**A search among crystals of space group Cm for a chosen density**

Calculations with PBEsol in GPAW were made, one candidate at a time, to find which of 12 crystals of space group Cm reached a density of 5.96 g/cm³, within 0.10 g/cm³. For all candidates, the mean atomic mass had already been established. It is listed below.

| candidate | mean atomic mass (u) |
|---|---|
| GeSnC2 | 53.8 |
| CdFeSe2 | 81.5 |
| Ir3TeSe5 | 122.1 |
| Si7Sn5 | 65.8 |
| Mo4TeSe7 | 88.7 |
| Al2Ga3InAs6 | 69.0 |
| AlInO3 | 38.0 |
| SiGe2Sn3 | 88.2 |
| Ge3Te2S | 84.2 |
| SiGe3Sn4 | 90.1 |
| TaNbAl2O8 | 38.0 |
| Si9Ge | 32.5 |

Among crystals of space group Cm, earlier results had shown that a higher mean atomic mass was mostly accompanied by a higher density. I used this to choose the next candidate. The search began with Ir3TeSe5, which gave 10.22 g/cm³. The value exceeded the target, and Si7Sn5, whose mean atomic mass of 65.8 u was lower, was calculated next. It gave 4.29 g/cm³. A linear estimate from the last two results put the target near a mean atomic mass of 81.7 u. The closest remaining candidate was CdFeSe2 (81.5 u), which gave 5.60 g/cm³. The last two results, joined by a straight line, pointed to a mean atomic mass of about 85.8 u. The nearest remaining candidate, Ge3Te2S with 84.2 u, gave 5.89 g/cm³. This crystal met the target within the tolerance, which concluded the search after four runs.